Among 12 crystals of space group Amm2, we searched for one with a formation energy of −0.55 eV/atom to within 0.07 eV/atom. Each candidate was calculated in turn with r2SCAN as implemented in VASP 6.6.1. The following table reports, for each candidate, the mean nearest-neighbour distance obtained in earlier calculations.

\begin{tabular}{lr}
\hline
candidate & mean nearest-neighbour distance (Å) \\
\hline
TaWMo & 2.76 \\
ZnCd3Te3Se & 2.66 \\
PdPt5SiGe2 & 2.49 \\
Zr2TiNbN2 & 2.15 \\
B4BiP3 & 2.00 \\
In4Ag3 & 2.93 \\
ZrTiPb2O6 & 2.04 \\
WMoS3O & 2.21 \\
In3Cu2Sn & 2.83 \\
AlGa3BiAs3 & 2.49 \\
MgSiAs2O8 & 1.72 \\
Ga4TeSeS2 & 2.49 \\
\hline
\end{tabular}

In earlier results for crystals of space group Amm2, crystals whose mean nearest-neighbour distance is larger mostly have a higher formation energy. We rely on this trend when selecting candidates.

We started with TaWMo, which gave −0.12 eV/atom.

To lower the result, the next candidate needed a smaller mean nearest-neighbour distance. PdPt5SiGe2, with 2.49 Å, gave −0.52 eV/atom.

It is therefore the crystal that was looked for. The search required two runs.